The aim of this part is to find the biaxial strain in the (001) plane at which the band gap of SiO2 (I-42d) reaches 7.598 eV, to within 0.010 eV, using HSE06@PBE calculations in GPAW. Before these calculations, the structures of the crystals had been relaxed with a different method, PBEsol. Only the settings -1, 0, +1 and +2 % were available for the runs.

The search begins at -1 %, where the result is 7.684 eV.

Run one used an end setting and came out too high. That leaves settings on one side only. Next is 0 %, which gives 7.628 eV.

According to a straight line through the last two points, the target lies at about +0.5 %. The nearest setting that can be used is +1 %, which gives 7.572 eV.

Neither 0 % nor +1 % meets the tolerance, although the target of 7.598 eV lies between their results and the two settings are neighbours. The closest result is 7.572 eV, from +1 %. Drawing a straight line between both results gives about +0.5 % for the target.